For HfN (zinc blende), the Fermi velocity depends on biaxial strain in the (001) plane. Which value gives 7.374 ×10⁵ m/s, within 0.009 ×10⁵ m/s? PBE calculations in CP2K decide. Only a limited set of settings is available. It consists of -2.4, -1.2, 0, +1.2 and +2.4 %.

At -1.2 %, the first run gives 7.416 ×10⁵ m/s.

Too high, then. With one run, the direction is not yet clear. We try 0 % next and get 7.369 ×10⁵ m/s.

This is within the tolerance. The search ends.

An interpolation between runs suggests exactly 7.374 ×10⁵ m/s at roughly -0.13 %.